### Finding a crystal with a target elastic constant C33 among crystals of three elements

I ask which of 11 crystals of three elements has an elastic constant C33 of 99.08 GPa, within 20.00 GPa, and calculate the elastic constant C33 one candidate at a time with PBE in the unnamed code.

I start from the volume per atom values of the candidates, known from earlier calculations and collected in the following table.

| candidate | volume per atom (Å³) |
|---|---|
| Ga2HgS4 (P-42m) | 23.6 |
| BaSc4Si3 (P4/mmm) | 23.8 |
| W2MoN3 (I4/mmm) | 10.4 |
| B2PN (P3m1) | 8.9 |
| Cd2SeS (R-3m) | 22.2 |
| Ga2CdSe4 (I-4) | 27.0 |
| Al2SbAs (P3m1) | 26.7 |
| Ca2BrCl3 (P-6m2) | 35.9 |
| AlFe2Co (P4/mmm) | 11.9 |
| YGaO3 (R32) | 12.4 |
| HfNiO3 (R-3) | 11.5 |

I guide the selection by a trend seen in earlier results for crystals of three elements: a larger volume per atom mostly comes with a lower elastic constant C33.

The first candidate is Ga2HgS4, for which I obtain 57.64 GPa.

Since the value is too low, the next candidate should have a smaller volume per atom. I take Cd2SeS (22.2 Å³), which yields 104.46 GPa.

I therefore take this crystal as the one I was looking for, since its result meets the target within the tolerance. In total I made two runs.